At what pressure is the effective hole mass of AsI3 (R-3) 0.87 mₑ, to within 0.01 mₑ? We find out with r2SCAN calculations in GPAW. The geometries are those relaxed beforehand with r2SCAN+D3(BJ). Runs are possible only at 0, 0.5, 1 and 1.5 GPa.

We start at 0 GPa and get 1.32 mₑ. The opening run takes an extreme setting. Its value comes out too high, so only the settings on one side stay in play. Next is 1 GPa, which gives 0.90 mₑ.

The last step went the right way but not far enough, so the next run goes on to 1.5 GPa. It gives 0.83 mₑ. The target, 0.87 mₑ, falls between two neighbouring settings, 1 GPa and 1.5 GPa. Neither result lies within the tolerance, so no setting fits. 1 GPa comes nearest with 0.90 mₑ. By linear interpolation, the target corresponds to about 1.21 GPa.